Share of Sc replaced by Al as a control on the volume per atom of ScN (rock salt)

Which share of Sc replaced by Al gives ScN (rock salt) a volume per atom of 10.35 Å³, within 0.10 Å³, is the question here, and calculations with LDA in VASP 6.6.1 settle it. We restrict the runs to 0, 25, 50, 75 and 100 %, and no intermediate settings are computed.

A first run at 100 % returns 8.11 Å³.

With the first run at the edge of the range and its value too low, every remaining candidate lies on one side. The search turns to 50 % and obtains 9.73 Å³.

Drawing a straight line through the two latest results puts the target near 31 %. At 25 %, the closest setting on offer, the result is 10.36 Å³.

This is within the tolerance of the target value, so the search ends.